We seek the share of Co replaced by Ir at which MnCoSi (Pnma) attains a lattice parameter c of 7.101 Å, within 0.020 Å, using LDA calculations in VASP. Calculations are, however, available only at 0, 25, 50, 75 and 100 %, so the answer must be drawn from these settings alone.

The calculation at 75 % returns 7.051 Å. The value falls short of the target. Since one run alone does not reveal the direction of change, a further calculation is performed at 50 %, yielding 6.927 Å. The direction was wrong. A run at 100 %, on the opposite side, gives 7.135 Å. Between the neighbouring settings 75 % and 100 % the result passes through the target of 7.101 Å, but neither setting brings it within the tolerance. The nearest result is that of 100 %, namely 7.135 Å. Interpolating linearly, the target would be reached at approximately 90 %.